To find a crystal among 12 films with (11-20) faces with an electron affinity of 4.05 eV (within 0.05 eV), I calculated candidates one at a time using rSCAN in VASP. Before these runs, all structures were relaxed with PBEsol. Based on earlier calculations, the candidates have the following band gap:

```
candidate            crystal structure                    film  band gap (eV)
Al2AsP(11-20)                      R3m                   9.9 Å          1.137
Al2O3(11-20)                       R-3                   9.6 Å          4.247
Ga3In2P5(11-20)                    R3m                   7.9 Å          1.538
Al2PN(11-20)                       R3m                   6.9 Å          1.740
CaPbS2(11-20)                     R-3m                   8.1 Å          2.133
ZnHgSeS(11-20)                    P3m1                   8.1 Å          1.664
BiSb(11-20)                        R3m                   6.7 Å          0.287
Zn2TeS(11-20)                     P3m1                   8.1 Å          2.461
Ga5In3Bi2N10(11-20)                  –  8 Å, Bi at the surface          1.751
AlInAs2(11-20)                     R3m                   8.3 Å          1.449
MgPbSeS(11-20)                     R3m                   8.0 Å          2.129
GaAlSb2(11-20)                     R3m                  13.0 Å          0.774
```

To pick the next candidate, it helps that earlier results for films with (11-20) faces show the electron affinity mostly falling as the band gap rises: a larger band gap tends to mean a smaller electron affinity.

Starting with MgPbSeS(11-20), the result is 3.18 eV. That is too low, so a crystal with a smaller band gap comes next: GaAlSb2(11-20), whose band gap is 0.774 eV. It gives 4.14 eV. The last two results, joined by a straight line, reach the target at a band gap of about 0.901 eV. So next is Al2AsP(11-20), with 1.137 eV, giving 4.68 eV. Against expectation, Al2AsP(11-20) lands further from the target, which shows that band gap isn't the only factor. With the last result too high, Al2PN(11-20) follows (band gap 1.740 eV, which is larger), and it gives 3.78 eV. Based on a straight line through the previous two results, a band gap of about 1.559 eV should do it. That makes Ga3In2P5(11-20) (1.538 eV) the best choice left, and it gives 4.07 eV. This crystal matches 4.05 eV within tolerance, which ends the search.